Which of 12 crystals of four elements has a formation energy of -2.457 eV/atom, within 0.100 eV/atom? To answer this, we calculate the formation energy of one candidate after another with PBEsol in Quantum ESPRESSO 7.5. We begin from the values of mean nearest-neighbour distance found in earlier calculations, which are given for each candidate in the table.

```
candidate            mean nearest-neighbour distance (Å)
NaTiV2O6 (Cm)                                      1.960
CaZrAu2S4 (Pc)                                     2.393
MgPbSeS (R3m)                                      2.760
Cd2Ge2Br3N3 (R3)                                   2.192
VInAgF6 (F-43m)                                    2.035
ScAlCdPt (F-43m)                                   2.819
Sc3Zn2InO8 (R-3m)                                  2.044
Ba2HgB2O6 (R-3m)                                   1.731
Zr2HfCN2 (P-3m1)                                   2.260
Ba2ScSnO6 (Fm-3m)                                  2.239
CdAg2SiTe4 (I-42m)                                 2.631
MnFe2NiPt2 (P4/mmm)                                2.573
```

Among crystals of four elements, a larger mean nearest-neighbour distance has mostly gone together with a higher formation energy in earlier results. We use this tendency to choose among the candidates.

1. We begin with Zr2HfCN2, for which the calculation gives -1.662 eV/atom.
2. The value lies above the target, which points to a crystal with a smaller mean nearest-neighbour distance. For VInAgF6, with 2.035 Å, the result is -2.189 eV/atom.
3. A straight line through the last two results puts the target at a mean nearest-neighbour distance of about 1.921 Å. Of the remaining candidates, NaTiV2O6 comes nearest (1.960 Å), and it gives -2.519 eV/atom.

The value is within the tolerance of the target, and this crystal is the one sought.